In this example we search among 8 crystals of space group P-6m2. The goal is an elastic constant C44 of 18 GPa, within 4 GPa. We run PET-OMat-S calculations in UPET, one candidate after another.

Here is a table of the mean nearest-neighbour distance for all candidates. The values come from earlier calculations.

| candidate | mean nearest-neighbour distance (Å) |
|---|---|
| AlInCo2Cu2 | 2.4351 |
| TaNbGaCo3 | 2.4957 |
| LiMg7 | 3.1303 |
| Mg7Cd | 3.1466 |
| Mn3Pd | 2.4911 |
| TiVMo2N4 | 2.1269 |
| InCu2Ag3 | 2.7634 |
| Cr4MoN5 | 2.0462 |

The mean nearest-neighbour distance is a good guide here. For crystals of space group P-6m2, earlier results show that a larger mean nearest-neighbour distance mostly means a lower elastic constant C44. We choose candidates with this in mind.

The search starts at TiVMo2N4. There the elastic constant C44 is 182 GPa. The result is above what we want. We turn to Mg7Cd, which has a larger mean nearest-neighbour distance of 3.1466 Å. Its calculation gives 19 GPa. This crystal fits. The search is over.